The product of resistivity and mean free path of PdTe2 (CdI2 type) is to reach 12.12 ×10⁻¹⁶ Ω m², within 0.02 ×10⁻¹⁶ Ω m², by a suitable choice of pressure. Calculations with PBEsol in GPAW find it. The available settings are limited to 0, 1, 2 and 3 GPa.

At 0 GPa, the first run gives 12.77 ×10⁻¹⁶ Ω m². An end setting was used first and its value is too high. Only one side is left to search, and 2 GPa comes next, with 12.06 ×10⁻¹⁶ Ω m². The target lies between the results at 0 GPa and 2 GPa, so 1 GPa, between the two, comes next. It gives 12.11 ×10⁻¹⁶ Ω m². The result meets the target 12.12 ×10⁻¹⁶ Ω m² within the tolerance, so no further run is needed. Between the runs, an interpolation puts exactly 12.12 ×10⁻¹⁶ Ω m² at about 0.98 GPa.